At which strain along [1-100] under uniaxial stress does the maximum atomic spin moment of VAsBr (P3m1) come to 0.630 μB, within 0.010 μB? This is determined with PBE+D3(BJ) in GPAW. Computations were restricted to -2, -1, 0, +1 and +2 %.

Starting at +1 %, the result is 0.709 μB.

The result is above the target. To find the direction, a second run is made at +2 %, which gives 0.792 μB.

From a straight line through the last two results, the target lies at about 0.0 %. We run at 0 %, the nearest setting available, and obtain 0.661 μB.

The step was in the right direction but too short. Going further, to -2 %, gives 0.602 μB.

A linear estimate from the last two runs puts the target at about -1.1 %. The nearest setting available is -1 %, which gives 0.626 μB.

This is within tolerance of the target, and the search ends.